At which biaxial strain in the (0001) plane does the density of WSiC2 (P3m1) reach 8.65 g/cm³, within 0.01 g/cm³? We answer this with MACE-MPA-0 calculations in MACE. Runs can be carried out at -0.75, 0, +0.75 and +1.5 % but not in between or beyond these settings.

At 0 %, the starting point, the result is 8.56 g/cm³.

It is well established that stretching a crystal usually lowers its density. With the current value too low, the sensible next choice is −0.75 %, and it yields 8.65 g/cm³. Since this lies within the tolerance, no further runs are needed.